### Selection of films that contain selenium by electron affinity

Which of 14 films that contain selenium has an electron affinity of 4.562 eV, within a tolerance of 0.080 eV? To answer this, the electron affinity is computed for each candidate in turn with LDA in Quantum ESPRESSO. Prior to these calculations, the structures were relaxed with PBE.

Earlier calculations provide the band gap of each candidate, as listed in the following table.

\begin{tabular}{lrrr}
\hline
candidate & crystal structure & film & band gap (eV) \\
\hline
Zn2SeS(11-20) & P3m1 & 7.9 Å & 2.16 \\
Li4SeS(11-20) & R-3m & 6.2 Å & 2.81 \\
PbSeO3(001) & P2\_1/m & 19.2 Å & 2.96 \\
Si4SeO7(010) & – & 9 Å, Se at the surface & 0.58 \\
Hg2SeS(11-20) & P3m1 & 8.7 Å & 0.76 \\
Cd2SeS(11-20) & R3m & 6.4 Å & 1.42 \\
Pb2TeSe(11-20) & R-3m & 9.0 Å & 0.96 \\
Cd3TeSe2(110) & – & 13 Å, Te at the surface & 0.71 \\
Cd2TeSe(110) & – & 9 Å, Te at the surface & 1.04 \\
Zr5Se2O8(001) & – & 14 Å, Se at the surface & 1.60 \\
CdSe(110) & – & 13 Å, Se at the surface & 0.91 \\
Hg2TeSe(11-20) & P3m1 & 9.1 Å & 0.63 \\
Pb2SeS(11-20) & R-3m & 8.6 Å & 1.17 \\
Mg2SeS(11-20) & R3m & 8.3 Å & 2.73 \\
\hline
\end{tabular}

For films that contain selenium, the electron affinity has been found in most cases to decrease as the band gap increases, which informs the selection of the next candidate. The first calculation concerns CdSe(110) and yields an electron affinity of 4.997 eV. This result is too high, so a crystal with a larger band gap is taken next: Cd2SeS(11-20), whose band gap is 1.42 eV. It gives 4.569 eV. Accordingly, this is the crystal sought, and no further candidates need to be examined.